Goal: a formation energy of −0.6904 eV/atom, to within 0.1000 eV/atom. The candidates are 13 crystals that contain zirconium. r2SCAN calculations in GPAW are run for one at a time. For every candidate, the mean atomic mass is known in advance:

\begin{tabular}{lrr}
\hline
candidate & structure & mean atomic mass (u) \\
\hline
Zr2TiMoSi8 & Amm2 & 46 \\
Zr4CuAg & C2/m & 89 \\
ZrHfTi2N4 & Cmme & 53 \\
ZrTiNb2N4 & P4mm & 48 \\
Sr3ZrTi2O9 & P4/mmm & 40 \\
ZrHfO4 & Cmmm & 56 \\
ZrVN2 & P4/mmm & 43 \\
ZrTi3Si4 & Cmc2\_1 & 43 \\
Zr3TaGe2C2 & Cmm2 & 78 \\
ZrTiGe2 & P4/mmm & 71 \\
ZrS & wurtzite & 62 \\
ZrWN2 & P-6 & 76 \\
Zr2TiWSi4 & Pm & 66 \\
\hline
\end{tabular}

The choice is guided by earlier results. In crystals that contain zirconium, a higher mean atomic mass mostly comes with a higher formation energy. First up: ZrS, with a formation energy of −1.3176 eV/atom. The value is below the target. Next is ZrTiGe2, with a higher mean atomic mass of 71 u. It gives −0.6604 eV/atom. Close enough. This is the crystal with a result near −0.6904 eV/atom, and no more candidates are needed.